Search for a specific band gap among crystals of space group I4/m that contain oxygen

The aim was to find, among 11 crystals of space group I4/m that contain oxygen, a crystal whose band gap is 2.2 eV to within 0.1 eV. Each candidate was calculated separately using LDA in GPAW. The geometries used here come from an earlier relaxation with PBEsol.

Below, the candidates are listed with their mean atomic mass, known in advance.

```
candidate  mean atomic mass (u)
Sr2ZrSnO6                    48
Sr2TaInO6                    57
Sr2TiSnO6                    44
Zr4HfO10                     47
Sr2TaAlO6                    48
Sr2ZrHfO6                    54
Ca2ZnMoO6                    34
Sr2ZnMoO6                    43
Sr2TaGaO6                    52
ZrTiPb2O6                    65
Sr2TiMoO6                    42
```

As a guide, earlier results for crystals of space group I4/m that contain oxygen suggest that a higher mean atomic mass usually goes with a larger band gap, and candidates are chosen on that basis.

The calculation for Sr2TiMoO6, the first candidate, gives 0.0 eV. The value is too low. Moving to a higher mean atomic mass, the next candidate was Sr2TaInO6, with 57 u, and it gave 4.1 eV. Since the result is above the target, I chose a crystal with a lower mean atomic mass, namely Sr2ZnMoO6 (43 u), which gave 2.2 eV. This is the crystal in question, and the search ends after three runs.